The question is at which pressure the mean nearest-neighbour distance of Ba3WS6 (Fm-3m) reaches 2.654 Å, within 0.002 Å. Calculations with r2SCAN in VASP answer it. Calculations can be performed at 0, 1.5, 3 and 4.5 GPa and at no other setting.

The first setting is 0 GPa. It yields 2.689 Å.

The current value is too high. It is known that pressure usually brings the atoms closer together. The next setting is chosen on that basis. The run uses 3 GPa. It gives 2.655 Å.

The tolerance is met. The search concludes with two runs in total.